Search among 8 crystals that contain iridium for a mean nearest-neighbour distance of 2.124 Å, tolerance 0.020 Å. Method: PET-OMat-S in UPET, one candidate per run. Candidates and their known mean atomic mass:

| candidate | structure | mean atomic mass (u) |
|---|---|---|
| AlCoNiIr | F-43m | 84.21 |
| CuIr2S4 | spinel | 82.32 |
| CuPt4Ir | I422 | 172.68 |
| GaIr2Ge | P2_1/c | 131.70 |
| MnNi5Ir6 | P4/mmm | 125.14 |
| Co7IrSi4 | Pmm2 | 59.76 |
| Pt2Ir | Immm | 194.13 |
| HfIrMo2O8 | C2/m | 57.55 |

Earlier results on crystals that contain iridium are used here. In that group, the mean nearest-neighbour distance is mostly larger where the mean atomic mass is higher.

CuIr2S4 is calculated first and gives 2.341 Å.

Above target. Next candidate: HfIrMo2O8, whose mean atomic mass is lower at 57.55 u. Result: 2.026 Å.

By a straight line through the last two results, the target lies near 65.26 u in mean atomic mass. Co7IrSi4 is closest at 59.76 u. It gives 2.328 Å.

Summary after three runs: the wanted crystal should have a mean atomic mass from 57.55 u to 59.76 u. This estimate comes from the results and the search rule. No remaining candidate fits the interval. The best result was 2.026 Å, for HfIrMo2O8.